The task: find, among 9 films that contain indium, a crystal whose electron affinity is 3.89 eV, within 0.07 eV. Each candidate gets its own r2SCAN calculation in GPAW.

From earlier calculations, each candidate has the following band gap:

```
candidate          crystal structure    film  band gap (eV)
GaIn3Te2Se2(100)                  C2   4.1 Å           1.67
In2AsP(11-20)                   P3m1   4.2 Å           2.17
AlIn2SbAs2(11-20)               P3m1   8.6 Å           1.24
AlInP2(100)                    P-4m2  14.0 Å           1.29
GaInS3(11-20)                    R3c  12.7 Å           1.83
GaIn2Sb3(100)                   Imm2   4.5 Å           1.26
In3Sb2As(010)                   Imm2  20.3 Å           0.40
InI(010)                        Cmcm   6.2 Å           2.50
KInS2(11-20)                    R-3m   3.9 Å           3.18
```

Earlier results on films that contain indium point to a trend: where the band gap is larger, the electron affinity is mostly smaller. This trend guides the choice. For In3Sb2As(010), our first candidate, the electron affinity is 4.39 eV. Since the value lies above the target, we move to a larger band gap and take AlIn2SbAs2(11-20), at 1.24 eV. It yields 3.86 eV. So this is the crystal we want. The search takes two runs in total.